To establish the pressure at which the lattice parameter a of SnPb2Se3 (Pmmm) equaled 3.706 Å to within 0.005 Å, a series of MACE-MPA-0 calculations was run in MACE 0.3.16. Only the settings 0, 1.5, 3 and 4.5 GPa were available for the calculations.

The starting point was 0 GPa, with a result of 3.744 Å.

The result was too high, so the next setting was taken on the side indicated by the relation that pressure usually shortens the lattice parameters. 1.5 GPa was then calculated, giving 3.704 Å.

With this value within the tolerance, the search ended.